Problem: which of 12 crystals of space group P3m1 has a maximum zone-centre phonon frequency without LO shift of 294 cm⁻¹, within 20 cm⁻¹? The maximum zone-centre phonon frequency without LO shift is calculated with AM05 in VASP, one candidate at a time. For all candidates, the mean atomic mass is given below:

| candidate | mean atomic mass (u) |
|---|---|
| CdHgSeS | 106.01 |
| LiAgF2 | 38.20 |
| In2SbAs | 106.58 |
| AlAgS2 | 49.74 |
| SiGe | 50.36 |
| AlBN2 | 16.45 |
| AlCuTe2 | 86.43 |
| AlAgTe2 | 97.51 |
| GaAlAs2 | 61.64 |
| SiGe3 | 61.49 |
| ScAlN2 | 24.99 |
| Al2PN | 24.74 |

For crystals of space group P3m1, earlier results suggest that a higher mean atomic mass mostly comes with a lower maximum zone-centre phonon frequency without LO shift. The candidates are picked with this in mind.

1. The first candidate is LiAgF2, with a maximum zone-centre phonon frequency without LO shift of 530 cm⁻¹.
2. The result lies above the target, so GaAlAs2, whose mean atomic mass is higher at 61.64 u, is tried. It gives 353 cm⁻¹.
3. Above the target: a higher mean atomic mass is needed, and AlCuTe2, at 86.43 u, gives 357 cm⁻¹.
4. This is a step in the wrong direction: AlCuTe2 does not follow the rule of thumb, showing that mean atomic mass is not the only factor. The search continues. Since the value is too high, the search moves to a higher mean atomic mass. The choice is CdHgSeS (106.01 u), which gives 245 cm⁻¹.
5. The straight line through the last two points meets the target at a mean atomic mass near 97.44 u. The candidate closest to this is AlAgTe2 (97.51 u): 290 cm⁻¹.

That matches the target of 294 cm⁻¹, and the search stops after five runs.